**Which biaxial strain in the (001) plane brings HfNiSi (half-Heusler) to the wanted volume per atom**

You wanted to know at which biaxial strain in the (001) plane HfNiSi (half-Heusler) has a volume per atom of 16.929 Å³, to within 0.060 Å³. I ran PBE in Quantum ESPRESSO at several settings to find out. Only -3, -1.5, 0, +1.5 and +3 % are available as settings for these runs.

The first run, at −3 %, gave 15.683 Å³. With the current value too low, and given that stretching a crystal usually gives it more volume, the sensible next step was 0 %. It produced 16.280 Å³. A straight line through the last two runs reaches the target at about +3.3 %. The nearest setting available is +3 %, which gave 16.928 Å³. That meets the target: at +3 %, the value is 16.928 Å³. It took three runs.